At which share of Sr replaced by Ca does the shear modulus of Sr2BrN (R-3m) come to 35.8 GPa, within 0.5 GPa? Runs with PET-OMAD-S in UPET were made to find out. Runs were possible only at the following settings: 0, 25, 50, 75 and 100 %.

The search began at 0 %, which gave 29.0 GPa.
After the first run at an extreme setting gave a value that was too low, the search was limited to settings on one side. The result for 50 % was 33.3 GPa.
From the last two runs, a linear estimate pointed to about 79 %. At 75 %, the nearest setting available, the result was 35.7 GPa.
With this the target was reached within the tolerance. The search took three runs in total.

The runs were made in the following order.

```
share replaced (%)  shear modulus (GPa)
0                                  29.0
50                                 33.3
75                                 35.7
```